Search among 10 crystals of space group P-4m2 for a minimum direct gap of 0.48 eV, tolerance 0.09 eV. Each candidate run separately with AM05 in SIESTA 5.4.2.

Each candidate already has a calculated mean nearest-neighbour distance. The values are below.

```
candidate  mean nearest-neighbour distance (Å)
YTaO4                                    2.096
CdZnS2                                   2.406
Ga2SbP                                   2.480
Si3Sn                                    2.444
AlInP2                                   2.451
ZrHfO4                                   2.068
ScTaO4                                   2.012
Al4AsP3                                  2.395
Cd2TeS                                   2.616
AlBP2                                    2.122
```

Among crystals of space group P-4m2, earlier results link a larger mean nearest-neighbour distance to a smaller minimum direct gap in most cases. The choice follows this.

Began with Ga2SbP, which gives 0.17 eV.

This is below the target, so a crystal with a smaller mean nearest-neighbour distance is next: Si3Sn, with 2.444 Å. It gives 0.48 eV.

The crystal we looked for is found. The search ends.